Among crystals that contain selenium, a crystal with the wanted band gap

Which of 10 crystals that contain selenium has a band gap of 1.396 eV, within 0.030 eV? To answer this, we run G0W0@LDA calculations in ABINIT, one candidate at a time. The calculations use crystal structures that we relax beforehand with rev-vdW-DF2. Each candidate comes with a known mean atomic mass, listed in the table below.

```
candidate          mean atomic mass (u)
SnPbSeS (P3m1)                   109.24
HfSnSe2S2 (P3m1)                  86.54
HfSnSeS3 (P3m1)                   78.73
WMoSe4 (P-6m2)                    99.28
ZrSe2 (CdI2 type)                 83.06
WSe2 (P6_3/mmc)                  113.93
ZrSnSe2S2 (P3m1)                  72.00
BePbSeS (P3m1)                    81.81
HfSe2 (CdI2 type)                112.14
PbSe (P6_3/mmc)                  143.09
```

The choice follows a trend from earlier results. In crystals that contain selenium, the band gap is mostly larger when the mean atomic mass is higher. We start with WSe2, whose band gap comes out at 1.355 eV. The value falls short of the target. We therefore try PbSe, which has a higher mean atomic mass of 143.09 u, and obtain 1.413 eV. This matches 1.396 eV within the tolerance, so the search ends here after two runs.